The target is a formation energy of -3.220 eV/atom, with a tolerance of 0.100 eV/atom, and the candidates are 12 crystals that contain titanium. Their formation energy is calculated one by one with LDA in VASP 6.6.1.

The mean nearest-neighbour distance of each candidate, known from earlier calculations, is listed in the table below.

```
candidate,structure,mean nearest-neighbour distance (Å)
Ti2VB6,R-3m,1.92
TiGeO3,cubic perovskite,2.06
TiIrWMo,F-43m,2.67
TiSi2,Fddd,2.51
BaCaTi2O6,I-42m,2.08
TiNbO4,I-4m2,1.97
TiSnPb2O6,P4/mmm,2.11
TiAgIr2,P4/mmm,2.71
TiWC,I-4m2,2.03
HfTiPt2O6,R3,2.02
ZrTiGe,R3m,2.53
TiAl2,I4_1/amd,2.69
```

Earlier results for crystals that contain titanium indicate that a larger mean nearest-neighbour distance mostly goes together with a higher formation energy. The choice of candidates was based on this.

Starting with TiAl2, the calculated formation energy is -0.458 eV/atom.

As this is above the target, the next candidate is TiNbO4, whose mean nearest-neighbour distance of 1.97 Å is smaller. Its calculation yields -3.183 eV/atom.

This crystal is therefore the one that was sought, found after two runs.